### Tuning the minimum direct gap of Al3GaB2N6 (P3m1) by varying the pressure

This section finds the pressure that gives Al3GaB2N6 (P3m1) a minimum direct gap of 3.81 eV, within 0.02 eV. All runs used PBE as implemented in CP2K. The crystal structures had been relaxed beforehand with PBEsol. Only 0, 4, 8 and 12 GPa are available as settings for the runs.

A first calculation at 0 GPa yields 3.59 eV.
The result of the first run was too low. That run used a setting at the end of the range, so only one side was left to search. With 8 GPa, the value was 3.81 eV.
The target was 3.81 eV, and this result is within the tolerance. The search ended after two runs.